**Choosing among copper-doped crystals by maximum gap near the Fermi level**

Using the unnamed code with r2SCAN+rVV10, we calculate the maximum gap near the Fermi level of 9 copper-doped crystals, one at a time, looking for a value of 1.9 eV within 0.1 eV.

Earlier calculations have already provided the distance to the site's neighbours for all the candidates, which are listed here.

| candidate | crystal structure | defect | mean distance to neighbours (Å) |
|---|---|---|---|
| Mg3Zn2CdO6 | P31m | Cu-doped, cell of 36 atoms | 1.96 |
| NaCdSb | Pnma | Cu-doped, cell of 24 atoms | 2.72 |
| SrTiO3 | I4/mcm | Cu-doped, cell of 40 atoms | 1.94 |
| Sb2S3 | Pnma | Cu-doped, cell of 40 atoms | 2.40 |
| Hf3N4 | I-43d | Cu-doped, cell of 28 atoms | 2.35 |
| SnPb3O4 | I4mm | Cu-doped, cell of 32 atoms | 1.94 |
| SnS2 | CdI2 type | Cu-doped, cell of 27 atoms | 2.42 |
| Ge3N4 | P6_3/m | Cu-doped, cell of 42 atoms | 1.88 |
| MgTiNi2Sb2 | I-42d | Cu-doped, cell of 24 atoms | 2.62 |

In earlier results for copper-doped crystals, crystals with a larger distance to the site's neighbours have usually had a smaller maximum gap near the Fermi level. The search makes use of this trend.

First, Cu-doped Hf3N4 is calculated, giving a maximum gap near the Fermi level of 1.0 eV. Too low. A smaller distance to the site's neighbours should help, so Cu-doped Ge3N4 is next, with a distance to the site's neighbours of 1.88 Å. It gives 1.8 eV. That is within the tolerance, so the search ends here after two runs.